Searching crystals of three elements for a given Debye temperature

Which of the 10 crystals of three elements has a Debye temperature of 342 K, give or take 20 K? I checked one candidate at a time with CHGNet 0.3.0 calculations in the chgnet package.

Earlier calculations already give the volume per atom of every candidate, listed below.

| candidate | structure | volume per atom (Å³) |
|---|---|---|
| CeRh3B | Pm-3m | 15.28 |
| Hf2CN | P4/mmm | 12.09 |
| ZnGeP2 | I-42d | 20.52 |
| VWO5 | Pmn2_1 | 13.44 |
| LiInTe2 | I-42d | 33.83 |
| InAlSb2 | P3m1 | 33.16 |
| Hf4C3N | Pm-3m | 12.32 |
| LiTiO2 | P4/mmm | 8.82 |
| ZrGeO4 | P2/c | 12.71 |
| Cd2SeS | P-4m2 | 27.96 |

The guide here was a trend from earlier results for crystals of three elements, in which a larger volume per atom mostly comes with a lower Debye temperature.

The first candidate was InAlSb2, and its Debye temperature came out as 76 K. To bring the value up, I chose ZnGeP2, with a smaller volume per atom of 20.52 Å³, and it gave 184 K. The value was below the target. Going to a smaller volume per atom meant Hf2CN, at 12.09 Å³, which gave 351 K. Since this is within the tolerance, this crystal is the answer, found after three runs.